# Target effective electron mass: a search across crystals of space group Pm that contain nitrogen

Among 9 crystals of space group Pm that contain nitrogen, I searched for one whose effective electron mass equals 0.29 mₑ to within 0.03 mₑ, using PBE calculations in GPAW, one candidate at a time. I took the geometries from a prior relaxation with PBEsol. Earlier calculations provide the minimum direct gap for each candidate, as listed in the following table.

| candidate | minimum direct gap (eV) |
|---|---|
| ZrSi5N8 | 2.760 |
| HfSi5N8 | 3.089 |
| ZnAl2SiN4 | 2.466 |
| AlGa2BN4 | 2.602 |
| YAlIn2N4 | 1.023 |
| ZrZnAl2N4 | 2.517 |
| ZnAl2GeN4 | 1.570 |
| Si2Ge3SnN8 | 2.232 |
| ZnAl2SnN4 | 0.822 |

To choose among the candidates, I relied on earlier results for crystals of space group Pm that contain nitrogen: in these, the effective electron mass is mostly larger where the minimum direct gap is larger.

1. Starting with ZnAl2SnN4, I obtain 0.17 mₑ.
2. Since the result falls short of the target, the next candidate has a larger minimum direct gap. I took YAlIn2N4 (1.023 eV) and obtained 0.15 mₑ.
3. Contrary to expectation, YAlIn2N4 ends up further from the target, a reminder that the minimum direct gap is not all that counts. I continued from this point. To raise the result, I turned to ZnAl2GeN4, which has a larger minimum direct gap of 1.570 eV. Its result is 0.24 mₑ.
4. Because this is too low, I picked Si2Ge3SnN8 next, with a larger minimum direct gap (2.232 eV). The calculation yields 0.31 mₑ.

This crystal is therefore the one I was looking for.